A target elastic constant C12 sought within crystals of four elements

This entry records the search for a crystal, among 11 crystals of four elements, with an elastic constant C12 of 123 GPa, within 5 GPa. The elastic constant C12 is calculated with PET-OMAD-S in UPET 0.3.1, one candidate at a time. Previous calculations give the following values of the mean nearest-neighbour distance for the candidates.

| candidate | structure | mean nearest-neighbour distance (Å) |
|---|---|---|
| Sc2Zn2P2C | P-6m2 | 2.2316 |
| MgAl4CdS8 | F-43m | 2.4236 |
| ZnBeHgTe3 | P3m1 | 2.5644 |
| Cd3Pb3B2C2 | P-6m2 | 2.3827 |
| Al4SbAs2P | P-42m | 2.4506 |
| LaNi2B2C | I4/mmm | 1.8865 |
| CuAuSnBi | P3m1 | 2.6894 |
| MgCd3Se2S2 | P3m1 | 2.5418 |
| KSn2PCl6 | P4/mmm | 2.8519 |
| MgZrOs2C4 | P4mm | 1.7751 |
| NbW2CN2 | P3m1 | 2.1643 |

Among crystals of four elements, earlier results indicate that a larger mean nearest-neighbour distance mostly goes with a lower elastic constant C12. The choice of candidates follows this trend.

For the first candidate, ZnBeHgTe3, the calculation yields 31 GPa.

With the value too low, LaNi2B2C is chosen next for its smaller mean nearest-neighbour distance of 1.8865 Å. The calculation returns 125 GPa.

This lies within the tolerance around the target of 123 GPa, so this crystal is the one sought. The search required two runs.